Sought is the strain along [001] under uniaxial stress at which HfO2 (P4_2/nmc) has a band gap of 6.43 eV (within 0.01 eV). Calculations with HSE06@PBE in GPAW 26.7.0 are used for this. The calculations were done on structures that had previously been relaxed with PBEsol. Only the settings -1, 0, +1 and +2 % can be used for the runs.

The search is started at 0 %, where 6.46 eV results. This is too high, and with one run it is not yet known which way to go. A second run is made at -1 %, giving 6.43 eV. This result is accepted, as it falls within the tolerance of the target. The search required two runs.